Among 11 cadmium-doped crystals, I looked for one with a change in volume per atom of 1.7 %, within 0.1 %. I calculated the change in volume per atom with MACE-MPA-0 in MACE 0.3.16, one candidate at a time.

Here are the candidates with their distance to the site's neighbours, as found in earlier calculations:

```
candidate,crystal structure,defect,mean distance to neighbours (Å)
MnZn,CsCl type,"Cd-doped, cell of 32 atoms",2.71
YAlO3,R-3c,"Cd-doped, cell of 40 atoms",2.18
MgTiBi2S6,R3,"Cd-doped, cell of 30 atoms",2.76
AlGa4N5,R3m,"Cd-doped, cell of 40 atoms",2.16
GaN,wurtzite,"Cd-doped, cell of 36 atoms",2.19
GaP,zinc blende,"Cd-doped, cell of 32 atoms",2.55
MgNiH2,P4/mmm,"Cd-doped, +1% biaxial strain in the (001) plane, cell of 32 atoms",2.60
Ca3PbO,Pm-3m,"Cd-doped, cell of 40 atoms",3.44
InGaZnO4,R3m,"Cd-doped, cell of 28 atoms",2.19
InP,rock salt,"Cd-doped, cell of 32 atoms",2.79
AlInAs2,Ima2,"Cd-doped, cell of 32 atoms",2.65
```

The choice of candidates follows earlier results for cadmium-doped crystals: there, those whose distance to the site's neighbours is larger mostly have a change in volume per atom that is smaller. The first candidate was Cd-doped Ca3PbO. Its change in volume per atom came out as 0.0 %. That is too low, so I moved to a crystal with a smaller distance to the site's neighbours: Cd-doped InP, at 2.79 Å. It gave -0.2 %. The result for Cd-doped InP moved away from the target, against the rule of thumb, so the distance to the site's neighbours is not all that counts here. I carried on with the search regardless. Since the result was too low, the next candidate needed a smaller distance to the site's neighbours. I chose Cd-doped GaP, with 2.55 Å, and got 1.7 %. This crystal is the one I was looking for, so the search ends here.